PBE calculations in CP2K 2026.2 locate the strain along [0001] under uniaxial stress that gives BaTiNi2Sb2 (R3m) a density of states near the Fermi level of 0.43 states/eV per atom, within 0.01 states/eV per atom. Before these runs, PBEsol relaxes each crystal structure. The available runs cover -2, -1, 0, +1 and +2 % and no settings in between.

A first calculation at +2 % returns 0.49 states/eV per atom.
The search opens at the extreme end of the range, and the result there is too high. That leaves settings on one side only. We run +1 % next and obtain 0.46 states/eV per atom.
The straight line through the two latest runs hits the target at about 0.0 %. We take 0 %, the nearest setting, and obtain 0.43 states/eV per atom.
The result lies within the tolerance, which ends the search after three runs.